# A crystal with a chosen density from among crystals of space group Cm that contain nitrogen

This section follows a search among 12 crystals of space group Cm that contain nitrogen for a density of 5.50 g/cm³, within 0.10 g/cm³, in which the candidates are calculated one at a time with PBEsol in SIESTA 5.4.2. What is known in advance is the mean atomic mass of each candidate, set out below.

\begin{tabular}{lr}
\hline
candidate & mean atomic mass (u) \\
\hline
Ga2B4P3N3 & 26.47 \\
AlGa3Sb2N2 & 63.46 \\
In6PN5 & 65.83 \\
Ta2Nb3CN4 & 70.87 \\
AlGa5PN5 & 39.72 \\
AlGa3InAs4N & 66.47 \\
Sc2AsN & 44.71 \\
ScAl2GaIn2N6 & 40.19 \\
Ga2AsN & 57.09 \\
Na2LiSc3N3Cl3 & 28.01 \\
ScGaInN3 & 45.25 \\
Sc2AlInN4 & 35.97 \\
\hline
\end{tabular}

Previous calculations on crystals of space group Cm that contain nitrogen indicate that the density is mostly higher where the mean atomic mass is higher. This relation, limited to crystals of space group Cm that contain nitrogen, is used to choose the next candidate.

1. For the first candidate, ScAl2GaIn2N6, the density is found to be 5.17 g/cm³.
2. Being too low, this points towards a higher mean atomic mass. The candidate Sc2AsN, with a mean atomic mass of 44.71 u, gives 3.93 g/cm³.
3. The result for Sc2AsN has moved away from the target, against the rule of thumb, so the mean atomic mass cannot be all that counts. The search nevertheless goes on. As the last result is too low, we move to Ga2AsN, whose mean atomic mass is higher at 57.09 u, and obtain 5.76 g/cm³.
4. This is too high, so a crystal with a lower mean atomic mass comes next: ScGaInN3, whose mean atomic mass is 45.25 u. It gives 5.47 g/cm³.

This meets the target 5.50 g/cm³ within the tolerance, and the search among the crystals concludes after four runs.